Zn3HgS4 (P3m1): which biaxial strain in the (0001) plane gives a density of 4.886 g/cm³, to within 0.010 g/cm³? Calculations with CHGNet 0.3.0 in the chgnet package should answer this. The available settings are -2, -1, 0, +1 and +2 %. No runs are possible between or beyond them.

First run at 0 %: 4.994 g/cm³. +1 % next, because the value is too high and stretching a crystal usually lowers its density. Result: 4.935 g/cm³. From a linear estimate the target lies at about +1.8 %. The run at +2 %, as near as is available, gives 4.886 g/cm³. Inside the tolerance, so search finished. Total: three runs.